# Finding the biaxial strain in the (010) plane that gives PtSnTe4 (P2/m) a chosen mean nearest-neighbour distance

At which biaxial strain in the (010) plane does the mean nearest-neighbour distance of PtSnTe4 (P2/m) reach 2.774 Å, within 0.001 Å? Calculations with rev-vdW-DF2 in VASP answer this. The available settings are limited to -3, -2, -1 and 0 %.

The search begins at -3 %, which gives 2.765 Å. So far the value is too low. It is known that stretching a crystal usually moves its atoms apart. This points to -2 % as the next setting. The result is 2.774 Å. This matches the target of 2.774 Å within the tolerance. The search stops here.